Sought: a crystal, out of 9 crystals with the zinc-blende structure that contain selenium, whose lattice parameter a is within 0.03 Å of 5.16 Å. Method: r2SCAN. Program: GPAW. One candidate per run.

Candidates and their known mean atomic mass:

| candidate | mean atomic mass (u) |
|---|---|
| MgSe | 51.6 |
| ZnSe | 72.2 |
| HgSe | 139.8 |
| BeSe | 44.0 |
| GaSe | 74.3 |
| GeSe | 75.8 |
| TlSe | 141.7 |
| CdSe | 95.7 |
| CuSe | 71.3 |

For crystals with the zinc-blende structure that contain selenium, earlier results indicate that the lattice parameter a is mostly larger when the mean atomic mass is higher. This is used to select candidates.

1. CuSe is taken first. Result: 5.45 Å.
2. This is too high, so a crystal with a lower mean atomic mass is next: MgSe, with a mean atomic mass of 51.6 u. It gives 5.95 Å.
3. With MgSe, the result moved away from the target instead of toward it. The mean atomic mass alone does not decide, and the search is continued. Since the result exceeds the target, the search turns to BeSe, whose mean atomic mass is lower, at 44.0 u. Its result is 5.17 Å.

This crystal satisfies the tolerance for the target value 5.16 Å, which ends the search after three runs.